The task is to find the share of Ti replaced by Sc at which Ti4Si3Ge (Cmmm) has a distance to the site's neighbours of 2.771 Å, to within 0.002 Å. The calculations use LDA in Quantum ESPRESSO 7.5. The runs were limited to 0, 6.25, 12.5 and 25 %, and any answer has to be chosen from among these settings.

We begin at 25 %, where the calculation gives 2.804 Å. The search began at one boundary of the settings, where the value proved too high. Moving to the only side left, it tries 6.25 % and finds 2.772 Å. This is within the tolerance, so the search ends here.